Target: a band gap of 3.946 eV for YTaO4 (P-4m2), tolerance 0.005 eV. Variable: pressure. Calculations: G0W0@LDA in ABINIT 10.8.3. The crystal structures were relaxed beforehand with a different method, r2SCAN. Calculations can be carried out for 0, 2.5, 5, 7.5 and 10 GPa only, and at no other setting.

Run 1 at 0 GPa: 3.978 eV. The extreme setting used first gave a value above the target, so the search continues on one side only, with 2.5 GPa. The result is 3.962 eV. The last two runs, joined by a straight line, give an estimate of about 5.0 GPa. The next run is at 5 GPa, the nearest setting available, and gives 3.943 eV. The target of 3.946 eV is met within tolerance, and the search stops here.